We want to find, among 12 crystals of space group P6_3/mmc, one whose density is 7.709 g/cm³ to within 0.300 g/cm³. Each candidate is calculated in turn with PBEsol in VASP.

The mean atomic mass of each candidate is already known and is listed below.

```
candidate	mean atomic mass (u)
SiGe2	57.8
TiAl3C3	23.5
CuAgN	61.8
AlMo4C3	55.9
Ti3GeC2	40.0
NaCl	29.2
NaYO2	36.0
NbPt3	169.5
HgSe	139.8
Hf3AlC2	97.7
Cs2Se	114.9
V2Mo	65.9
```

Since earlier results for crystals of space group P6_3/mmc show that a higher mean atomic mass mostly goes with a higher density, this trend serves as a guide in the search.

1. We begin with Hf3AlC2, which gives 10.842 g/cm³.
2. The result is too high. Following the rule of thumb, we pick V2Mo, which has a lower mean atomic mass of 65.9 u, and obtain 7.880 g/cm³.

This is the crystal we wanted, and the search ended after two runs.